The search varies the strain along [010] under uniaxial stress until the density of MnFeNiPd (Pmmm) matches 8.702 g/cm³ within 0.005 g/cm³, using PBE in VASP. Only the settings -2, -1, 0, +1 and +2 % are available for this search.

Starting at 0 %, the calculation gives 8.718 g/cm³. So far the result is too high, and stretching a crystal usually lowers its density. The next run therefore uses +1 % and yields 8.693 g/cm³. The search ends without a match. The results for 0 % and +1 %, two adjacent settings, enclose 8.702 g/cm³ but both miss the tolerance. Of the two, +1 % comes closest with 8.693 g/cm³. Interpolating linearly between them gives an estimate of about +0.6 %.